The aim here is to find the biaxial strain in the (0001) plane at which W3MoSe8 (P-6m2) has a minimum direct gap of 1.538 eV, give or take 0.010 eV, using calculations with LDA in SIESTA. The structures used here come from an earlier relaxation with PBE+D3(BJ), a different method from the one used for the values. Only certain settings are open to the calculations here, namely -3, -2, -1 and 0 %.

A first calculation at -3 % comes out at 1.622 eV.

The search began at an extreme setting, and the result came out too high. That leaves settings on one side only. Trying -1 % next gives 1.429 eV.

The linear estimate from the two latest runs is about -2.1 %. Running at -2 %, the nearest possible setting, gives 1.538 eV.

Close enough to the target of 1.538 eV, that result ends the search.